# The mean nearest-neighbour distance of ZnSe (P6_3mc) as a function of the strain along [11-20] under uniaxial stress

The question here is which strain along [11-20] under uniaxial stress brings the mean nearest-neighbour distance of ZnSe (P6_3mc) to 2.425 Å within 0.001 Å, and we address it with PBEsol in Quantum ESPRESSO. Because the runs could be performed only at -2.4, -1.6, -0.8 and 0 %, the search for the wanted value is restricted to these settings.

At 0 %, the initial run gives 2.437 Å.

The value so far was too high. Because stretching a crystal usually moves its atoms apart, the next run used -1.6 %, which gave 2.429 Å.

Following a linear estimate of about -2.40 % from the last two runs, we take the closest available setting, -2.4 %, which gives 2.425 Å.

That is close enough to the target of 2.425 Å, and the search is complete after three runs.

Each run described in this section appears in the table below, arranged in the order in which it was made.

```
strain (%)  mean nearest-neighbour distance (Å)
0                                         2.437
-1.6                                      2.429
-2.4                                      2.425
```